To find a band gap of 2.08 eV, within 0.08 eV, among 14 crystals that contain arsenic, I ran HSE06 calculations in VASP for one candidate after another. The crystal structures had been relaxed with PBEsol before these calculations. The mean atomic mass is already known for all candidates:

| candidate | structure | mean atomic mass (u) |
|---|---|---|
| Li4Zn4AsP3 | P-43m | 38.1 |
| LiAsSe2 | Cc | 60.0 |
| Li2AuAsTe4 | P-42m | 99.5 |
| InBAsN | P3m1 | 53.6 |
| CaAuAs | half-Heusler | 104.0 |
| Al5GaAs6 | Pmm2 | 54.5 |
| In3AsP2 | Imm2 | 80.2 |
| Ga2In4As3P3 | Cm | 76.4 |
| AlGa2InSb2As2 | Pm | 84.3 |
| Al3GaSbAs3 | Ima2 | 62.1 |
| BaLiAs | P-6m2 | 73.1 |
| LiGaAs2O7 | C2 | 30.8 |
| Al3InSb2As2 | Pmm2 | 73.6 |
| In3As2N | Imm2 | 84.7 |

Earlier results for crystals that contain arsenic show that those with a higher mean atomic mass mostly have a smaller band gap, and this is used to guide the choice of candidates.

The first candidate is Al3InSb2As2, with a calculated band gap of 1.15 eV. Too low, so Al5GaAs6 was next, as its mean atomic mass of 54.5 u is lower. The result was 2.09 eV. This is the crystal in question, and the search ends after two runs.